Finding the biaxial strain in the plane normal to [111] that gives Sn (diamond) a desired pressure

At which biaxial strain in the plane normal to [111] does the pressure of Sn (diamond) come to 0.8 GPa, within 0.1 GPa? We settle this by calculations with LDA in the unnamed plane-wave code. Calculations are available only at the following settings: -2.5, -1.67, -1.25, -0.83, -0.42, +0.83, +1.25, +2.08 and +2.5 %.

At -2.5 %, the first run gives 1.7 GPa. The value so far is too high. Since stretching a crystal lowers the pressure in it, the next setting to try is -0.42 %, which gives 0.3 GPa. A linear estimate from the last two points puts the target near -1.16 %, so we run at -1.25 %, the closest setting, and obtain 0.8 GPa. That is close enough to the target of 0.8 GPa, and the search stops.